For Sr2TaAlO6 (P4/mmm), we vary the pressure and calculate the minimum direct gap with PBEsol in VASP until it meets 1.574 eV, within 0.004 eV. For this question, the workflow performs runs at 0, 2, 4, 6 and 8 GPa and at no intermediate setting.

Starting at 0 GPa, the calculation gives 1.640 eV. Because the first run already sits at an extreme setting and its value is too high, the search can only move in one direction. The next run takes 2 GPa and yields 1.613 eV.

The last two runs, joined by a straight line, point to roughly 4.9 GPa. At 4 GPa, the nearest available setting, the result is 1.593 eV. A straight line through the two latest results meets the target near 5.9 GPa, so the next run uses 6 GPa and returns 1.574 eV. The target of 1.574 eV is met within the tolerance, so no further run is needed.

The runs described above appear below in the order in which they were carried out.

```
pressure (GPa),minimum direct gap (eV)
0,1.640
2,1.613
4,1.593
6,1.574
```